The aim is to find the strain along [100] under uniaxial stress at which Sr2TiTaO6 (P4/mmm) has a density of 6.461 g/cm³, to within 0.010 g/cm³. Calculations were performed with MACE-MPA-0 using MACE. Calculations are available only at the following settings: -3, -1.5, 0, +1.5 and +3 %.

The run at -3 %, the first of the series, gives 6.517 g/cm³. As stretching a crystal usually lowers its density, and the value obtained so far was too high, the search continued with 0 %. The result was 6.418 g/cm³. From the last two points, a linear estimate puts the target at roughly -1.3 %. The nearest setting is -1.5 %, where the result is 6.468 g/cm³. The result is close enough to 6.461 g/cm³, so no further runs are needed. The search took three runs.